At which strain along a shortest lattice vector under uniaxial stress does the minimum direct gap of Ga2SeS (single layer) reach 2.387 eV, to within 0.010 eV? Calculations with revTPSS in VASP answer the question. All geometries had first been relaxed with PBE, a different method from the one used here. The available runs cover -1, 0, +1 and +2 % and nothing in between.

We start at 0 % and obtain 2.301 eV.

The value is below the target. One point gives no direction, so we try +2 % next and get 2.130 eV.

A linear estimate from the last two results points to about -1.0 %. We run the nearest available setting, -1 %, and get 2.381 eV.

The value meets the target of 2.387 eV within the tolerance. The search is complete after three runs.

For reference, the runs appear below in the sequence in which they were made.

| strain (%) | minimum direct gap (eV) |
|---|---|
| 0 | 2.301 |
| 2 | 2.130 |
| -1 | 2.381 |